The question is which of these 11 crystals of three elements has a transverse speed of sound of 2.22 km/s, within 0.10 km/s. The transverse speed of sound is calculated with PET-MAD-S 1.6 in UPET, one candidate at a time.

Every candidate has a known mean atomic mass, shown in the following table.

\begin{tabular}{lrr}
\hline
candidate & structure & mean atomic mass (u) \\
\hline
AuPdSn8 & P2/c & 125.31 \\
ScTi2N3 & Immm & 30.45 \\
Al4CuMo & I4/mmm & 44.57 \\
Si6GeSn & R3m & 44.98 \\
Y3CdN & Pm-3m & 78.63 \\
Hf2TiC3 & I4/mmm & 73.48 \\
Ag3Pd3Sn2 & Pmm2 & 110.04 \\
ZrNbC2 & P4/mmm & 52.04 \\
Ti3Al2W & P4/mmm & 63.57 \\
GeSn2C & Cm & 80.52 \\
Ba2HfSe4 & I4/mmm & 109.86 \\
\hline
\end{tabular}

In earlier results for crystals of three elements, the mean atomic mass and the transverse speed of sound mostly move in opposite directions. A higher mean atomic mass therefore points to a lower transverse speed of sound, and that guides the choice. First up is Hf2TiC3. Its transverse speed of sound comes out at 4.13 km/s. The result is above the target, so I moved to a crystal with a higher mean atomic mass, namely Ag3Pd3Sn2 at 110.04 u. It gives 1.60 km/s. A linear estimate from the last two points places the target near a mean atomic mass of 101.08 u. The nearest candidate left is Ba2HfSe4 (109.86 u), which gives 2.08 km/s. Too low. The next candidate is GeSn2C, whose mean atomic mass is lower at 80.52 u, and it gives 2.63 km/s. The closest we got was 2.08 km/s for Ba2HfSe4. Based on the computed values and the rule the search followed, the mean atomic mass we are looking for should lie between 80.52 u and 109.86 u. There is no untried candidate in that range, so the search stops here.